Tuning the volume per atom of In5Sb2As3 (Cm) by share of In replaced by Al

Calculations with PBEsol, run in Quantum ESPRESSO, were set up to find the share of In replaced by Al at which the volume per atom of In5Sb2As3 (Cm) reached 25.33 Å³, give or take 0.30 Å³. Only a fixed set of settings was available for the simulations: 0, 20, 60, 80 and 100 %.

Starting at 80 %, the calculation returned 26.29 Å³. That was too high, and a single run could not show which way to go, so a second run followed at 20 %. It gave 29.39 Å³. A linear estimate from the last two runs put the target near 99 %, so the run was made at 100 %, the closest setting available. It gave 25.23 Å³. That settled it. The result lay within the tolerance, and three runs had been enough.